Finding the share of Sr replaced by Ca that gives SrPb3 (Cu3Au type) a desired volume per atom

The question here is at which share of Sr replaced by Ca the volume per atom of SrPb3 (Cu3Au type) reaches 28.948 Å³, within 0.070 Å³. Calculations with PET-OMAD-S in UPET are used to answer it. Calculations are available only at the following settings: 0, 25, 50, 75 and 100 %.

At 75 %, the first run gives 29.117 Å³.

The value is above the target, but a single run does not show the direction, so we try 50 % next and obtain 29.491 Å³.

The last step went the wrong way, so we go to the other side, to 100 %, which gives 28.746 Å³.

No available setting reaches the target of 28.948 Å³ within the tolerance. The neighbouring settings 75 % and 100 % give results on either side of the target, but both fall outside it. The closest is 75 %, with 29.117 Å³. A straight line between the two results would reach the target at about 86 %.